Target lattice parameter a of AlP (zinc blende) and the corresponding share of P replaced by Sb

For AlP (zinc blende), the share of P replaced by Sb that brings the lattice parameter a to 5.86 Å within 0.04 Å was sought through calculations with PET-OMat-S in UPET. Calculations can be performed only at the following settings: 0, 25, 50, 75 and 100 %.

Initially, a value of 5.51 Å was obtained at 0 %. Since the first run, at the outermost setting, gave too low a value, only one direction was left open. Accordingly, 25 % was examined next, and 5.68 Å was obtained. A linear estimate from the last two runs places the target near 51 %. The run was made at 50 %, the closest setting available, and gave 5.86 Å. This lies within the tolerance, and the search was ended after three runs.